Our aim is to tune the pressure until the lattice parameter c of FeAs (Pnma) equals 6.0064 Å within 0.0100 Å, with every step computed using PBE in VASP. The calculations, however, can only be carried out at 0, 5, 10 and 20 GPa, and at no other settings.

At 0 GPa, the initial run gives a value of 6.0447 Å.

The result up to this point is too high. It is known that pressure usually shortens the lattice parameters, so the setting has to be shifted accordingly, and with 10 GPa the calculation gives 5.9351 Å.

From the last two points, a straight line hits the target at about 3.5 GPa. Running at 5 GPa, as close as the settings allow, yields 5.9848 Å.

Between the neighbouring settings 0 GPa and 5 GPa the result passes the target of 6.0064 Å, but neither of them lands within the tolerance. The search therefore stops here, with 5 GPa as the closest setting at 5.9848 Å. Drawing a straight line between the two results, one would expect to hit the target at about 3.2 GPa.